The share of Ge replaced by C needed for a chosen lattice parameter a in SiGe (zinc blende)

Target: a lattice parameter a of 5.23 Å for SiGe (zinc blende), with a tolerance of 0.06 Å. We vary the share of Ge replaced by C and calculate each case with PBEsol in SIESTA 5.4.2. The available runs are at 0, 25, 75 and 100 % only.

Run one, at 75 %: 4.68 Å. The value falls short, but one run gives no direction. At 100 % we get 4.38 Å. Drawing a line through the last two points puts the target near 29 %. We take 25 %, the closest option, and get 5.26 Å. That is within the tolerance, so the search stops here.